The biaxial strain in the (100) plane is sought at which CoCuAu2 (C2/m) has a Fermi velocity of 2.801 ×10⁵ m/s (tolerance 0.010 ×10⁵ m/s). Runs are done with revPBE in GPAW. The geometries were taken from a previous relaxation with PBEsol. Only -1, 0, +1 and +2 % are available as settings for the runs.

A first run at -1 % gives a value of 2.929 ×10⁵ m/s.

With 0 %, the next run gives 2.870 ×10⁵ m/s. This follows from the first run, which used the outermost setting and returned a value that was too high, so only one side of the range was left to search.

A straight line through the last two runs reaches the target at about +1.2 %. The nearest available setting, +1 %, gives 2.798 ×10⁵ m/s.

This is within tolerance of the target, and the search ends.